**CdTe (zinc blende): adjusting share of Te replaced by Se to reach a target density**

At which share of Te replaced by Se does the density of CdTe (zinc blende) reach 5.44 g/cm³, within 0.01 g/cm³? We answer this with PBE calculations in GPAW 26.7.0. The settings available for the runs are 0, 25, 50, 75 and 100 %, and no others.

First setting: 100 %. Result: 5.38 g/cm³. The value from the first run, made at the extreme setting, is too low. With only one direction left, we take 75 % next. The result is 5.44 g/cm³. That result is close enough to the target of 5.44 g/cm³, and we stop after two runs.